This part of the data set asks at which share of Si replaced by Ge the volume per atom of Si (diamond) reaches 20.7 Å³, within 0.2 Å³. The answer comes from calculations with PET-OMat-S in UPET. Calculations exist at 0, 12.5, 62.5, 87.5 and 100 %. Settings in between were not run.

The first setting tried is 0 %, and the result is 20.4 Å³. The search started at one end of the available settings. That first value is too low, so the remaining candidates all lie on one side, and 62.5 % comes next. Its result is 22.4 Å³. A straight line through the last two runs reaches the target at about 9 %. The nearest available setting is 12.5 %, which gives 20.8 Å³. The result is within the tolerance, so the search stops here.

The following table gives each of these runs in turn, in the same order as they were carried out.

```
share replaced (%)  volume per atom (Å³)
0                                   20.4
62.5                                22.4
12.5                                20.8
```